**Search for the biaxial strain in the (0001) plane that gives NaNbO3 (R-3) a target minimum direct gap**

At which biaxial strain in the (0001) plane does the minimum direct gap of NaNbO3 (R-3) come to 4.091 eV, within 0.010 eV? Calculations with BLYP, run in Quantum ESPRESSO 7.5, are used to answer this. Prior to these calculations, all structures had been relaxed with r2SCAN. Only the settings -2, -1, 0, +1 and +2 % can be used for runs.

The search begins at 0 %, which gives 4.149 eV. The result exceeds the target. To learn the direction, a second run is made at −2 %. It gives 4.223 eV.

A straight line through the last two runs reaches the target at about +1.6 %. The nearest available setting, +2 %, gives 4.013 eV. A run at +1 % follows, between 0 % and +2 %, whose results enclose the target. It gives 4.087 eV. This is close enough to the target. The search was completed in four runs.